The aim is to identify the isotropic strain for which LaAlO3 (R-3c) exhibits a band gap of 3.60 eV within 0.02 eV. The calculations employ PBEsol as implemented in the unnamed plane-wave code. Runs could be performed exclusively at -3.97, 0, +0.34 and +1.09 %, and no intermediate settings were considered.

The search starts at 0 % and returns 3.94 eV. This value is too high, and since a single run does not indicate the direction of change, a second run is made at +0.34 %. It gives 3.95 eV. Since the previous step led away from the target, the next calculation is placed on the other side, at -3.97 %, yielding 3.59 eV. The result agrees with the target of 3.60 eV within the tolerance, which concludes the search. Between the runs, a value of exactly 3.60 eV is expected near -3.857 %.